At what biaxial strain in the (001) plane does the volume per atom of Mn2WSn (Heusler) reach 14.628 Å³, within 0.040 Å³? We answer this with calculations using PBE in CP2K. Only the following settings are available for runs: 0, +1.2, +2.4 and +3.6 %.

Starting at 0 %, we find 14.324 Å³. Here stretching a crystal usually gives it more volume. With the value so far too low, that places the next run at +1.2 %, and the result there is 14.531 Å³. The last step went the right way but not far enough, so we go further, to +3.6 %. This gives 14.971 Å³. The results at +1.2 % and +3.6 % bracket the target. A run at +2.4 %, between the two, yields 14.747 Å³. No setting meets the target of 14.628 Å³. Its value lies between the results for the neighbouring settings +1.2 % and +2.4 %, but both miss the tolerance. The nearer one is +1.2 %, which gives 14.531 Å³. Interpolating linearly between them, the target would be reached at about +1.7 %.

The following table gathers each run mentioned above, arranged in the order in which it was made.

\begin{tabular}{lr}
\hline
strain (\%) & volume per atom (Å³) \\
\hline
0 & 14.324 \\
1.2 & 14.531 \\
3.6 & 14.971 \\
2.4 & 14.747 \\
\hline
\end{tabular}